A search of crystals of space group P3m1 for a given formation energy

The target is a formation energy of −1.6804 eV/atom, within 0.0700 eV/atom, among 11 crystals of space group P3m1. Calculations with PBEsol in VASP were done for one candidate at a time.

For each candidate, the known mean atomic mass is shown in the table below.

| candidate | mean atomic mass (u) |
|---|---|
| TiTeO | 63.82 |
| Zn2HgTeSe2 | 102.82 |
| Ca2SbCl | 59.34 |
| ZrHfTiS6 | 56.66 |
| Ga5BAs2N4 | 47.11 |
| ZrV5CN5 | 35.66 |
| SrSnCO | 58.59 |
| ScZrHf3AlN2 | 90.83 |
| InCuAgAu | 120.80 |
| Sc6AlGaN8 | 29.91 |
| Si3Ge4Sn8Pb | 95.73 |

Among crystals of space group P3m1, previous results show that the formation energy is mostly higher where the mean atomic mass is higher, so the choice was guided by the mean atomic mass.

The calculation for ZrHfTiS6, the first candidate, gives −1.2429 eV/atom. As this is too high, a crystal with a lower mean atomic mass was needed, and ZrV5CN5, at 35.66 u, gives −1.1260 eV/atom. The result for ZrV5CN5 moved away from the target, against the rule of thumb, so the mean atomic mass is clearly not all that matters. The search continues below. Since the result is too high, I moved to Sc6AlGaN8, whose mean atomic mass is lower at 29.91 u, and this gives −1.6335 eV/atom. This is close enough to −1.6804 eV/atom to meet the tolerance, so this crystal is the one that was wanted.